This search finds the share of Sb replaced by As for which the band gap of Li3Sb (P6_3/mmc) equals 0.54 eV within 0.01 eV. Calculations: PBEsol, VASP. The search is limited to 0, 33.3, 50, 83.3 and 100 %. Runs at other settings are not possible.

The first run, at 50 %, gives 0.44 eV. The result is below the target. A single run cannot tell the direction, so the next one is at 33.3 %. It gives 0.43 eV.

This step moved away from the target. A run at 83.3 %, on the opposite side, gives 0.49 eV. The value moved toward the target but stopped short. At 100 %, further on, it is 0.54 eV. This lies within the tolerance of the target. The search took four runs.